Among 11 crystals of space group Imm2, we seek one whose band gap is 2.320 eV, within 0.090 eV. Calculations with RPBE in Quantum ESPRESSO 7.5 check the candidates one at a time. The crystal structures were relaxed beforehand with a different method, PBEsol. Here are the candidates with their mean atomic mass, which is already known.

| candidate | mean atomic mass (u) |
|---|---|
| BaSrTi2O6 | 41.7 |
| BaSrBi | 144.6 |
| BaTi2SnO6 | 44.8 |
| Mg2Hg3S5 | 81.1 |
| Mg2Hg3O5 | 73.0 |
| BaCaTi2O6 | 36.9 |
| FeCoPt | 103.3 |
| TaNbN2 | 75.5 |
| Mg2Hg3Te5 | 128.8 |
| BaTi2PbO6 | 53.6 |
| Mg2Hg3Se5 | 104.5 |

Earlier results give a useful hint, at least for crystals of space group Imm2. The mean atomic masses and band gaps mostly move in opposite directions. So a candidate with a higher mean atomic mass likely has a smaller band gap. The first candidate is BaSrBi. Its band gap comes out at 0.000 eV. That is too low. So the next crystal should have a lower mean atomic mass. We pick BaTi2PbO6, with 53.6 u. It gives 2.276 eV. That matches the target of 2.320 eV. The search ends here, after two runs.